This study addressed the biaxial strain in the (0001) plane required for a mean nearest-neighbour distance of 2.1007 Å in ScBiO3 (R3c), within 0.0004 Å. The mean nearest-neighbour distance was calculated with PET-MAD-S 1.6 using UPET. Only the settings -1.5, -1, -0.5 and 0 % were available for the calculations.

The search began at 0 %, which gave 2.1063 Å. The result was too high, so the next setting was taken on the side indicated by the relation that stretching a crystal usually moves its atoms apart. -1 % was then calculated, giving 2.1007 Å. This value fell within the tolerance, so the search was concluded after two runs.